This section determines the pressure at which Al3O4 (Imma) has a lattice parameter c of 7.96 Å, to within 0.01 Å, using r2SCAN calculations in the unnamed code. Only a fixed set of settings could be run, namely 0, 1.5, 3 and 6 GPa.

At 0 GPa, the first calculation yielded 8.04 Å. The last result was too high, and because pressure usually shortens the lattice parameters, the following run used 3 GPa. It returned 8.00 Å. According to a linear estimate, the target lies at about 6.0 GPa. The run at 6 GPa, as close to this as the settings allow, gave 7.96 Å. Since this value lies within the tolerance, no further runs were needed, and the search took three runs in total.